We calculate the band gap of 12 crystals that contain boron one after the other with HSE06 in VASP 6.6.1, until a value lies within 0.20 eV of 3.52 eV. Crystal structures were taken from earlier rev-vdW-DF2 relaxations. Already available is the mean atomic mass of every candidate, as shown below.

| candidate | mean atomic mass (u) |
|---|---|
| AlBN2 (C2/m) | 16.5 |
| BSbN2 (P-6m2) | 40.1 |
| AlBN2 (P3m1) | 16.5 |
| BAs (Fmm2) | 42.9 |
| Al3B5N8 (Pm) | 15.4 |
| AlB2N3 (P6_3/mcm) | 15.1 |
| AlBAsN (P3m1) | 31.7 |
| BSb (P6_3/mmc) | 66.3 |
| BN (Fmm2) | 12.4 |
| AlB2N3 (Fmm2) | 15.1 |
| BP (Fmm2) | 20.9 |
| BSb (Fmm2) | 66.3 |

Within crystals that contain boron, earlier results link a higher mean atomic mass to a smaller band gap in most cases. Candidates are chosen with this in mind.

First, BAs is calculated. Its band gap is 0.38 eV.

Since the value is below the target, the next candidate has a lower mean atomic mass: AlB2N3 (P6_3/mcm) at 15.1 u, giving 4.26 eV.

From a straight line through the last two points, the target lies at a mean atomic mass of about 20.4 u, so BP, the nearest remaining candidate at 20.9 u, is next and gives 0.44 eV.

Too low. Next is Al3B5N8, whose mean atomic mass is lower at 15.4 u. Result: 3.57 eV.

With this result the crystal in question is found, after four runs.